At which biaxial strain in the (0001) plane does the in-plane stress of AlGa2InO6 (R3) reach 5.10 GPa, within 1.00 GPa? This was determined with PBEsol calculations in ABINIT. Only the settings -2.4, -1.2, +1.2 and +2.4 % were accessible in the calculations.

A value of -11.25 GPa is obtained in the first run, at -2.4 %. Because more stretching needs more tensile stress, a result that is too low points to +1.2 % as the next setting. That run gives 5.07 GPa. This lies within the tolerance, so the search ends here.